For 10 crystals that contain silicon, the formation energy is calculated successively with PBEsol in Quantum ESPRESSO until one is found with a value of -0.88 eV/atom, within 0.10 eV/atom.

For each candidate the volume per atom is known from prior calculations, as set out below.

```
candidate   structure  volume per atom (Å³)
Zr3Si3N8         R-3m                 10.82
ZrSi2GeO8        P3m1                 20.70
TiSiGe           Fdd2                 14.62
Li2La2Si3        Cmcm                 20.29
ZrHfSiGeO8         Pm                 10.60
YCo2Si2        I4/mmm                 14.17
Si2GeSnO8        Immm                  9.30
IrSiGe       P6_3/mmc                 14.73
Al2Si       CdI2 type                 15.34
SiSn        NiAs type                 21.95
```

Earlier results for crystals that contain silicon show that those with a larger volume per atom mostly have a higher formation energy, and this tendency guides the choice of candidates. The first candidate is IrSiGe, and its formation energy comes out at 0.44 eV/atom. The value lies above the target. The next candidate is therefore Si2GeSnO8, with a smaller volume per atom of 9.30 Å³, and its calculation yields -2.18 eV/atom. The last two results, taken along a straight line, suggest a volume per atom near 11.99 Å³. Among those not yet calculated, Zr3Si3N8 comes closest at 10.82 Å³. Its result is -1.14 eV/atom. As the result is too low, YCo2Si2 is chosen next, its volume per atom of 14.17 Å³ being larger. It produces -0.88 eV/atom. The value lies within the tolerance of the target, and the crystal sought has been identified after four runs.